The aim is to find the share of P replaced by Se at which GaIn3P4 (Amm2) has a lattice parameter c of 11.9633 Å to within 0.0200 Å, using r2SCAN in VASP 6.6.1. Calculations can only be run at the following settings: 0, 6.25, 12.5 and 25 %.

The first run, at 0 %, gives 11.6015 Å. The opening run used the end setting and fell short. Only one side of the range is left to try, so the next run uses 6.25 %, giving 11.6574 Å. That step went the right way but not far enough, so we moved on to 12.5 %, which gives 11.6818 Å. Right direction, not far enough: the run at 25 % yields 11.9561 Å. That is within the tolerance of the target, so the search stops here.